Using SevenNet-0+D3(BJ) in SevenNet, candidates from 8 crystals of three elements are calculated one after the other until one has a bulk modulus within 6.00 GPa of 24.59 GPa. Mean nearest-neighbour distances for each candidate, from earlier calculations:

```
candidate	mean nearest-neighbour distance (Å)
In4Se3S (P3m1)	2.63
Ga7InS8 (P3m1)	2.37
TaGaO4 (C2/m)	1.90
BiSbBr6 (C2)	2.84
GaAlAs2 (R3m)	2.45
LuIn3O6 (R3)	2.15
ScTaO4 (P2_1)	2.03
MnCdSe2 (R3m)	2.55
```

Previous data on crystals of three elements link a larger mean nearest-neighbour distance to a lower bulk modulus in most cases, and that steers which candidate comes next. For GaAlAs2, the first candidate, the calculated bulk modulus is 69.63 GPa. Too high. Next is In4Se3S, which has a larger mean nearest-neighbour distance (2.63 Å), giving 34.31 GPa. With the value too high, BiSbBr6 comes next for its larger mean nearest-neighbour distance of 2.84 Å, and it gives 10.22 GPa. No crystal found for the target of 24.59 GPa. According to the guiding rule and the results collected, a suitable crystal would have its mean nearest-neighbour distance somewhere from 2.63 Å to 2.84 Å. None of the remaining untried candidates has a mean nearest-neighbour distance in that window. Closest was In4Se3S, at 34.31 GPa.